The minimum direct gap is to be calculated with HSEsol in VASP 6.6.1, one crystal at a time, until one of 10 crystals that contain arsenic is found with a value of 0.4 eV, within 0.1 eV. Structural relaxation was not part of these runs. It had been done before, with r2SCAN.

For every candidate, the mean atomic mass is known in advance:

| candidate | structure | mean atomic mass (u) |
|---|---|---|
| BaAgAs | P6_3/mmc | 106.7 |
| B6AsP5 | Cm | 24.6 |
| Ga5As3P2 | Imm2 | 63.5 |
| Al2B3As5 | R3m | 46.1 |
| Ga5SbAs2P2 | R3m | 68.2 |
| MgSiAs2 | I-42d | 50.6 |
| In3SbAsP | Imm2 | 95.4 |
| In5As3P2 | Imm2 | 86.1 |
| B3SbAs2 | Imm2 | 50.7 |
| Al5As3P2 | Imm2 | 42.2 |

In earlier results for crystals that contain arsenic, those with a higher mean atomic mass mostly had a smaller minimum direct gap. This trend is used to decide which candidate to try next.

1. MgSiAs2 is calculated first, and its minimum direct gap is 1.8 eV.
2. The result lies above the target, which points to a higher mean atomic mass. The next candidate is In3SbAsP, with 95.4 u, and it gives 0.3 eV.

The deviation is within the tolerance. The crystal sought has therefore been found after two runs.